### Finding the biaxial strain in its plane at which AlI3 (single layer) has the wanted mean nearest-neighbour distance

For AlI3 (single layer), the task is to tune the biaxial strain in its plane until the mean nearest-neighbour distance is 2.7908 Å, within 0.0020 Å. Each setting is calculated with PET-MAD-S 1.6 in UPET 0.3.1. We can run the calculation at 0, +1, +2 and +3 %, but not at settings between these values.

At 0 %, the starting point, the result is 2.7696 Å. Our current value was too low. Physics helps here: stretching a crystal usually moves its atoms apart. That fixes the side of the next setting, +1 %, and the run there gave 2.7777 Å. Taking a straight line through the last two runs, we expect the target near +2.6 %. The run at +3 %, the nearest setting available, gives 2.7950 Å. Between +1 % and +3 % the value passes the target, so we tried +2 % next. The result is 2.7861 Å. The target of 2.7908 Å lies between the results for +2 % and +3 %, which are neighbouring settings, but neither result falls within the tolerance. The closest is +3 %, at 2.7950 Å. A straight line between the two results reaches the target at about +2.5 %.